Using PBE+D3(BJ) in GPAW 26.7.0, we calculate the substitution energy of 10 bismuth-doped crystals one at a time until one comes to 2.1 eV, within 0.2 eV.

The change in volume per atom of each candidate is known from earlier calculations and is listed below.

| candidate | crystal structure | defect | change in volume (%) |
|---|---|---|---|
| NbWSe2S2 | P-6m2 | Bi-doped, cell of 24 atoms | 5.61 |
| GaCuSb2Te5 | P3m1 | Bi-doped, cell of 36 atoms | 0.11 |
| IrTe2 | CdI2 type | Bi-doped, cell of 27 atoms | 3.46 |
| SnPb2I6 | P3m1 | Bi-doped, cell of 36 atoms | 0.37 |
| Te | P3_121 | Bi-doped, +1.2% biaxial strain in the (0001) plane, cell of 27 atoms | -0.70 |
| TaMoTeSe3 | P3m1 | Bi-doped, cell of 24 atoms | -0.72 |
| W2Mo2Se5S3 | P3m1 | Bi-doped, cell of 36 atoms | 3.12 |
| W3MoTe4Se4 | Pmm2 | Bi-doped, cell of 24 atoms | 0.26 |
| ZrHfSnS6 | P3m1 | Bi-doped, cell of 36 atoms | 2.11 |
| VWTe2S2 | P3m1 | Bi-doped, cell of 24 atoms | 0.53 |

In earlier results for bismuth-doped crystals, candidates with a larger change in volume per atom have mostly had a higher substitution energy, which points the search in a useful direction.

The search begins with Bi-doped GaCuSb2Te5, which gives 0.3 eV.

Too low. The next candidate, Bi-doped W2Mo2Se5S3, has a larger change in volume per atom (3.12 %) and gives 5.1 eV.

From a straight line through the last two results, the target should lie at a change in volume per atom of about 1.24 %. Among the remaining crystals, Bi-doped VWTe2S2 is closest with 0.53 %. Its result is 0.8 eV.

That is too low, so next we take a crystal with a larger change in volume per atom: Bi-doped ZrHfSnS6, whose change in volume per atom is 2.11 %. It gives 5.0 eV.

There is no match, then. According to both the search rule and the results in hand, the crystal we want ought to have a change in volume per atom somewhere between 0.53 % and 2.11 %. None of the untried candidates lies between those values. Of everything computed, Bi-doped VWTe2S2 came closest, at 0.8 eV.